Sought here is the biaxial strain in the (111) plane that gives Si3Ge4Sn (P-43m) a volume per atom of 23.65 Å³ within 0.03 Å³. The values come from GFN1-xTB in tblite. At settings other than -2.25, -1.5, -0.75 and 0 %, no runs can be done.

A first calculation at 0 % returns 24.07 Å³.

The value so far is too high. Since stretching a crystal usually gives it more volume, the next run moves to -1.5 %, which gives 23.63 Å³.

The target of 23.65 Å³ is met within the tolerance, and the search is complete after two runs.